At which strain along [0001] under uniaxial stress does the maximum zone-centre phonon frequency without LO shift of AlSb (wurtzite) reach 321 cm⁻¹, within 1 cm⁻¹? We answer this with RPBE+D3 calculations in GPAW. Only the settings -2.25, -1.5, -0.75 and 0 % are available for runs.

At −2.25 %, the first calculation yields 330 cm⁻¹. The first result, taken at an end of the range, was too high. This leaves only one direction open. Running with −1.5 % gives 327 cm⁻¹. The last two runs define a line that meets the target near 0.00 %. Running at 0 %, the nearest setting, gives 321 cm⁻¹. The result lies within the tolerance, and the target of 321 cm⁻¹ is met after three runs.